Matching a wanted minimum direct gap among crystals with the cubic perovskite structure

I had 11 crystals with the cubic perovskite structure and wanted one with a minimum direct gap of 4.15 eV, give or take 0.20 eV. Using r2SCAN in the unnamed code, I calculated the minimum direct gap for one candidate after another.

I started from the known mean atomic mass of each candidate:

```
candidate  mean atomic mass (u)
RbCaF3                     36.5
TaAgO3                     67.4
HfGeO3                     59.8
CsZnF3                     51.1
SrSnO3                     50.9
ZnAgF3                     46.0
CsGeBr3                    89.1
CaLiF3                     20.8
BaZrO3                     55.3
NaTaO3                     50.4
LaAlO3                     42.8
```

Earlier results for crystals with the cubic perovskite structure show that those with a higher mean atomic mass mostly have a smaller minimum direct gap, and I used this to guide my choice.

1. I began with HfGeO3 and got 2.14 eV.
2. The value is too low, so the next candidate has a lower mean atomic mass: LaAlO3, at 42.8 u, giving 4.14 eV.

That value is what I was looking for, so the search ends with this crystal.